So for ZrHfTi2Si4 (Pmmm), we're looking for the pressure where the lattice parameter b comes out at 4.38 Å, within 0.02 Å. The runs are PET-OMat-S, done in UPET. We can't pick any setting we like. We can run at 0, 5, 10 and 20 GPa, and only there.

We start at 0 GPa. That gives 4.62 Å. The last value was too high. We know pressure usually shortens the lattice parameters. That tells us the side to search. 10 GPa is next, and it gives 4.37 Å. That is within the tolerance. We stop here.